The runs below search 13 crystals that contain zirconium for one whose mean nearest-neighbour distance is 2.271 Å, allowing 0.020 Å either way. Each run covers one candidate and uses CHGNet 0.3.0 in the chgnet package. Below, the candidates are listed with their mean atomic mass, which did not need to be calculated for the search.

```
candidate    structure  mean atomic mass (u)
Ce2ZrO6         I4/mmm                  51.9
BaCaZr2O6       P4/mmm                  45.6
ZrTi2N3           C2/m                  38.2
ZrHfO4            Cmmm                  55.6
K2La2Zr3O10     I4/mmm                  46.5
BaSrZr2O6       P4/mmm                  50.3
ZrTiO4            P2/c                  33.8
ZrRh         CsCl type                  97.1
ZrC          rock salt                  51.6
ZrHfSi2O8         C222                  37.8
Zr2CoP          P2_1/m                  68.1
ZrWC              P3m1                  95.7
ZrHfO4          P2_1/m                  55.6
```

For crystals that contain zirconium, the mean atomic mass and the mean nearest-neighbour distance have mostly risen together in earlier results. Those with a higher mean atomic mass tend to have a larger mean nearest-neighbour distance, and this guides the choice.

The first candidate is ZrC, and its mean nearest-neighbour distance comes out as 2.360 Å. To bring the result down, the search picks a crystal with a lower mean atomic mass: BaCaZr2O6 (45.6 u). It gives 2.275 Å. This is the crystal that was looked for, found after two runs.